The aim is a volume per atom of 22.50 Å³ (tolerance 0.10 Å³) for Zn5Se2S3 (C2), to be reached by adjusting the share of Se replaced by Te. All runs are carried out with LAMMPS 22 Jul 2025 at the Stillinger-Weber level. Calculations are available only at the settings 0, 25, 50, 75 and 100 %.

At 50 %, a value of 22.25 Å³ is obtained. The value is below the target, and the direction of change is not yet known, so 75 % is tried next. It gives 22.80 Å³. The search ends without a suitable setting. The neighbouring settings 50 % and 75 % give results on either side of the target, 22.50 Å³, and both lie outside the tolerance. The nearest result, 22.25 Å³, belongs to 50 %. Linear interpolation places the target at about 61 %.